We look for the biaxial strain in the (001) plane at which Si3Ge4C (Cm) has a volume per atom of 18.7 Å³. A deviation of up to 0.1 Å³ is accepted. Each run is a PET-MAD-S 1.6 calculation with UPET. Runs are only possible at -3.6, -2.4, -1.2 and 0 %.

The search begins at -3.6 %, with a result of 17.8 Å³. So far the result is too low. From physics, stretching a crystal usually gives it more volume. The next setting is chosen on the side this points to. -1.2 % gives 18.4 Å³. Drawing a straight line through the last two results gives about 0.0 %. The next run is at 0 %, the nearest option. The result is 18.7 Å³. That is within the tolerance of the target. The search ends here.

This table gathers all runs described so far. Each row is one run, in order.

| strain (%) | volume per atom (Å³) |
|---|---|
| -3.6 | 17.8 |
| -1.2 | 18.4 |
| 0 | 18.7 |